I looked for the share of Te replaced by Sb at which the lattice parameter a of HgTe (zinc blende) hits 6.63 Å (tolerance 0.01 Å), using PBE in Quantum ESPRESSO 7.5. Runs are only available at 0, 6.25, 12.5 and 25 %.

Starting at 6.25 %: 6.66 Å. Too high, but one run can't show which way to move. A second run at 12.5 %: 6.65 Å. Drawing a straight line through the last two results gives about 25.0 %. At 25 %, the closest setting, the result is 6.63 Å. That meets the target: 25 % gives 6.63 Å, against 6.63 Å, after three runs.